### Thickness of a film with (001) faces required for a given electron affinity of BaO2 (I4/mmm)

For BaO2 (I4/mmm), the thickness of a film with (001) faces is varied until the calculated electron affinity equals 1.490 eV within 0.010 eV. All runs use HSE06@PBE in GPAW 26.7.0. The geometries were taken from an earlier relaxation with r2SCAN. Only the following settings can be evaluated: 6.8, 10.1, 13.5 and 16.9 Å.

The starting point is 13.5 Å. The result there is 1.674 eV. The result lies above the target. To establish the direction, a second run is carried out at 16.9 Å, which yields 1.701 eV. The previous change moved away from the target. A run on the other side, at 10.1 Å, gives 1.621 eV. As the last step was in the right direction but too small, the setting is advanced to 6.8 Å. The result is 1.486 eV. The result agrees with the target of 1.490 eV within the tolerance, so no further runs are needed.

The following table records all runs described above, in chronological order.

```
thickness (Å)	electron affinity (eV)
13.5	1.674
16.9	1.701
10.1	1.621
6.8	1.486
```